Tuning the uniaxial stress of ZrO2 (P2_1/c) by strain along [001] under uniaxial stress

Calculations with PBEsol, carried out in SIESTA 5.4.2, are used to find the strain along [001] under uniaxial stress that brings the uniaxial stress of ZrO2 (P2_1/c) to −3.075 GPa, within 0.300 GPa. Runs exist for -2, -1, +1 and +2 % only.

At +1 %, the starting point, the result is 1.679 GPa.
It is known that more stretching needs more tensile stress. With the current value too high, the next run uses −1 % and yields −1.520 GPa.
A straight line through the last two runs reaches the target at about −2.0 %. The nearest available setting is −2 %, which gives −2.960 GPa.
The search is complete after three runs, since the result lies within the tolerance.